**Which biaxial strain in the (001) plane gives the volume per atom we want for NbW3 (Cmmm)**

This search looks for the biaxial strain in the (001) plane at which the volume per atom of NbW3 (Cmmm) hits 15.536 Å³ to within 0.050 Å³, using PBEsol as implemented in GPAW. Calculations can be done at -3, -1.5, 0, +1.5 and +3 %, and at no other setting.

Starting point: −1.5 %, which gives 15.788 Å³.

The value so far is too high. Since stretching a crystal usually gives it more volume, the next setting to try is −3 %, which gives 15.508 Å³.

That is within the tolerance, so the search ends here.

If we interpolate between the runs, the setting for exactly 15.536 Å³ comes out near −2.85 %.